The formation energy of Sc3InO6 (Cm) is to be brought to -2.7267 eV/atom, within 0.0300 eV/atom, by choosing the share of Sc replaced by Al. MACE-MPA-0 calculations in MACE are used. Runs can be made at 0, 33.3, 66.7 and 100 % only.

At 100 %, the first result is -2.6616 eV/atom. A result that is too high at an extreme setting leaves settings on one side only. The search therefore continued with 33.3 %. This run gave -2.9485 eV/atom. The target lies between the results at 33.3 % and 100 %. The next run is at 66.7 %, between the two. It gives -2.7877 eV/atom. No available setting met the tolerance. The target of -2.7267 eV/atom lies between the results for 66.7 % and 100 %, but neither is close enough. The closer result came from 66.7 %, with -2.7877 eV/atom. A straight line between the two results reaches -2.7267 eV/atom at about 83 %.